**Target maximum atomic spin moment in crystals of space group P-6m2 that contain antimony: candidate search**

11 crystals of space group P-6m2 that contain antimony are candidates. Goal: maximum atomic spin moment 3.383 μB within 0.100 μB. The maximum atomic spin moment of each is computed in turn with PBE in VASP 6.6.1. The density of states near the Fermi level of each candidate is known from earlier calculations:

```
candidate,DOS within 0.2 eV of the Fermi level (states/eV per atom)
Fe2SbP,0.941
Cr2SbAs,0.647
Mn2SbAs,0.577
Mn2PbSb,0.539
Mn2CdSb,0.850
Mn2BiSb,0.538
Cr2SbP,0.755
InCo2Sb,0.812
Cr2BiSb,0.583
VWSb2,0.759
CrWSb2,0.646
```

The choice relies on earlier results for crystals of space group P-6m2 that contain antimony: where the density of states near the Fermi level is higher, the maximum atomic spin moment is mostly smaller.

First candidate: Cr2SbP. Its maximum atomic spin moment is 2.337 μB. That is too low. Next comes a crystal with a lower density of states near the Fermi level: CrWSb2, at 0.646 states/eV per atom. It gives 2.828 μB. Below target. Mn2SbAs, whose density of states near the Fermi level is lower at 0.577 states/eV per atom, gives 3.031 μB. The value is too low. Mn2BiSb, with a lower density of states near the Fermi level of 0.538 states/eV per atom, comes next and gives 3.419 μB. This is the crystal that was sought. The search ends.